For 8 crystals of space group Immm, the question is which one reaches a band gap of 6.84 eV within 0.05 eV. One candidate after another is calculated with DD-RSH-CAM, using the unnamed code. Structural relaxation preceded the calculations and was carried out with r2SCAN. Each candidate's mean atomic mass, known beforehand, is given in the following table.

<table>
<tr><th>candidate</th><th>mean atomic mass (u)</th></tr>
<tr><td>GeSn3O8</td><td>46.4</td></tr>
<tr><td>Ti3SnO8</td><td>32.5</td></tr>
<tr><td>SrMg2O3</td><td>30.7</td></tr>
<tr><td>SrCd2O3</td><td>60.1</td></tr>
<tr><td>Ge3SnO8</td><td>38.7</td></tr>
<tr><td>HfTi3O8</td><td>37.5</td></tr>
<tr><td>SrZn2O3</td><td>44.4</td></tr>
<tr><td>SrCa2O3</td><td>36.0</td></tr>
</table>

Earlier results for crystals of space group Immm show that those with a higher mean atomic mass mostly have a smaller band gap, and this guides the choice.

For the first candidate, SrCd2O3, the band gap comes out as 2.21 eV. The value is below the target. Moving to a lower mean atomic mass, the search turns to Ti3SnO8 (32.5 u), which gives 4.34 eV. This is too low, so a crystal with a lower mean atomic mass comes next: SrMg2O3, whose mean atomic mass is 30.7 u. It gives 6.81 eV. The result matches the target of 6.84 eV within the tolerance, so this is the crystal that was looked for.